The question is which of 10 crystals that contain gallium has a net spin moment per atom of 2.03 μB, within 0.08 μB. The net spin moment per atom is calculated with PBE+U in VASP 6.6.1, one candidate at a time. Earlier calculations give the volume per atom of each candidate, as listed in the table below.

| candidate | structure | volume per atom (Å³) |
|---|---|---|
| MnAlGaO4 | Imma | 10.7 |
| EuGaBi4 | Pnma | 33.5 |
| Ba2Ga3CoO8 | P2_1 | 16.3 |
| LiGa3Ni2O8 | Cm | 10.4 |
| Gd3Al10Ga2 | Imm2 | 20.3 |
| Na3Gd3GaAs4 | P6_3mc | 24.9 |
| Ba2GaNiF9 | P2_1 | 14.9 |
| Eu7Ga12InCo4 | P4/m | 22.0 |
| Mn2Ga4O9 | Pbam | 13.5 |
| Ba2CrGaO5 | Imma | 14.9 |

The choice is guided by earlier results for crystals that contain gallium, in which the net spin moment per atom is mostly larger where the volume per atom is larger. Starting with MnAlGaO4, the result is 0.00 μB. Since the result is too low, Na3Gd3GaAs4 is taken next, with its larger volume per atom of 24.9 Å³. It gives 2.06 μB. This crystal is therefore the one sought, found after two runs.